Searching films that contain titanium for a target density of states near the Fermi level

We are looking for a crystal among 10 films that contain titanium whose density of states near the Fermi level is 0.722 states/eV per atom, give or take 0.040 states/eV per atom. Each candidate is calculated separately with PBEsol in GPAW 26.7.0. From earlier calculations we already know the mean nearest-neighbour distance of every candidate. The values are collected here:

```
candidate,crystal structure,film,mean nearest-neighbour distance (Å)
HfTi2Nb3C6(100),C2/m,13.3 Å,2.15
TiP(11-20),P6_3/mmc,6.9 Å,2.37
Ti4ZnAs4Se(001),I4/mmm,10.1 Å,2.46
TiTaC2(11-20),R-3m,6.2 Å,2.08
HfTi3(0001),P6_3/mmc,9.3 Å,2.76
TiNb4AlC2(11-20),P-6m2,6.1 Å,2.25
Ti3Ta2(11-20),–,"7 Å, Ta at the surface",2.75
Ti2HgSn(110),Pmmm,4.8 Å,2.71
TiMoSi2Ge2(100),C2,8.4 Å,2.54
HfTiN2(110),P4/mmm,6.6 Å,2.12
```

The choice is guided by what earlier results show for films that contain titanium: where the mean nearest-neighbour distance is larger, the density of states near the Fermi level is mostly higher as well.

First we calculate TiP(11-20) and get 0.678 states/eV per atom. To bring the result up, we choose Ti4ZnAs4Se(001), whose mean nearest-neighbour distance of 2.46 Å is larger. Its result is 0.742 states/eV per atom. With this result, the crystal we were after has been found.